This brief records a search for the strain along [111] under uniaxial stress that brings the density of MgTe (rock salt) to 5.04 g/cm³, to within 0.01 g/cm³, using PBE+D3(BJ) as implemented in GPAW. Only the settings -2, -1, 0, +1 and +2 % are accessible to the calculations.

The search begins at -1 %, which gives 5.02 g/cm³. At this stage the result is too low. It is known that stretching a crystal usually lowers its density. The search therefore moves to -2 %, where the value is 5.04 g/cm³. With this result inside the tolerance, the search stops.